To find the biaxial strain in the (001) plane that brings the density of HfTi2WO8 (Pmmm) to 7.00 g/cm³ (within 0.01 g/cm³), a series of PBEsol calculations was run in VASP. Runs are available only at 0, +0.8, +1.6 and +2.4 %.

The first run, at 0 %, gives 7.26 g/cm³. The value so far is too high. Since stretching a crystal usually lowers its density, the next run moves to +1.6 %, which gives 7.08 g/cm³. A straight line through the last two runs reaches the target at about +2.31 %. The nearest available setting is +2.4 %, which gives 7.00 g/cm³. This lies within tolerance of the target of 7.00 g/cm³, and the search ends after three runs.